**Identification of a crystal with a target minimum direct gap among crystals of three elements**

Which of 8 crystals of three elements has a minimum direct gap of 4.046 eV, within 0.100 eV, was determined by calculating the minimum direct gap of the candidates one by one with PBE in VASP 6.6.1.

Earlier calculations provide the mean nearest-neighbour distance for every candidate. These values are given below.

| candidate | mean nearest-neighbour distance (Å) |
|---|---|
| NaBiSe2 (Fd-3m) | 2.999 |
| ZnBe5O6 (Cm) | 1.672 |
| Cs4Sb3As3 (Cm) | 3.082 |
| KLiS2 (P3m1) | 2.563 |
| AlPO4 (P6_3mc) | 1.564 |
| Al4As3P (R3m) | 2.442 |
| BiNO4 (I4_1/amd) | 1.564 |
| CsNiI3 (P6_3/mmc) | 3.035 |

Earlier results for crystals of three elements show that those with a larger mean nearest-neighbour distance mostly have a smaller minimum direct gap. This trend was used to guide the choice of candidates.

The calculation for Al4As3P, chosen as the first candidate, yielded 1.918 eV.

As the value was too low, AlPO4 was taken next because of its smaller mean nearest-neighbour distance of 1.564 Å. A value of 5.334 eV was obtained.

The result lay above the target. Accordingly, a candidate with a larger mean nearest-neighbour distance was selected, namely ZnBe5O6 (1.672 Å), which gave 4.051 eV.

This crystal is therefore the one that was sought, and the search was ended.